We want to find the strain along [110] under uniaxial stress at which BaCaTi2O6 (P4mm) has a density of 4.661 g/cm³, give or take 0.007 g/cm³. To do so, we run calculations with PBE in VASP. Only the following settings can be computed: -1, 0, +1 and +2 %.

The first run, at 0 %, gives 4.708 g/cm³. Since the result lies above the target and one run says nothing about the trend, a second run follows at +1 %. The result is 4.766 g/cm³. If the result changed in a straight line, the target would lie at about -0.8 %. The run at -1 %, the nearest available setting, gives 4.664 g/cm³. With this, the target of 4.661 g/cm³ is met within the tolerance, and no further runs are needed.